**A wanted lattice parameter c for TlS (I4/mcm) by adjusting the pressure**

Sought: the pressure that brings the lattice parameter c of TlS (I4/mcm) to 6.6539 Å, within 0.0100 Å. Each run uses r2SCAN in GPAW. Runs are restricted to 0, 2, 4 and 8 GPa, and the search is confined to these settings.

The search begins at 0 GPa, with a result of 6.8856 Å.

It is known that pressure usually shortens the lattice parameters. Because the current value is too high, the next run used 4 GPa and obtained 6.7490 Å.

By a straight line through the last two runs, the target lies at about 6.8 GPa. Taking the nearest setting, 8 GPa, the result is 6.6535 Å.

Since the result is within the tolerance, the search ends.